Which of 9 crystals that contain germanium has a minimum direct gap of 2.8 eV, within 0.1 eV? The minimum direct gap is calculated for one candidate at a time, with AM05 in VASP. Prior to these calculations, all structures were relaxed with PBE. For all candidates, the mean atomic mass is known beforehand. The values are listed below.

```
candidate    structure  mean atomic mass (u)
SiGe4             C2/m                  63.7
Si2GeN4            R3m                  26.4
Ge2SnTe2S           Cm                  91.9
GeTe               R3m                 100.1
Si6GeC7            R3m                  23.2
Si2GeO6           C222                  25.0
Si7GeC8           P3m1                  22.8
Cs2Ge2I3Br3       Pmmm                 103.1
MgGeO3            C2/m                  29.0
```

Among crystals that contain germanium, a higher mean atomic mass has mostly been found together with a smaller minimum direct gap in earlier results, and the selection was guided accordingly. The first candidate is Cs2Ge2I3Br3, and its minimum direct gap comes out as 0.5 eV. The last value lies below the target. Moving to a lower mean atomic mass, SiGe4 (63.7 u) is calculated, and 0.2 eV is obtained. For SiGe4, the value moves away from the target, which shows that the mean atomic mass is not the only factor. The search is continued nonetheless. With the result too low, Si7GeC8 is taken next, as its mean atomic mass of 22.8 u is lower. It gives 3.2 eV. The straight line through the two latest results indicates a mean atomic mass of about 28.3 u. Among those left, MgGeO3, at 29.0 u, is nearest. It yields 2.8 eV. The target 2.8 eV is thereby met, so this crystal was taken as the one looked for.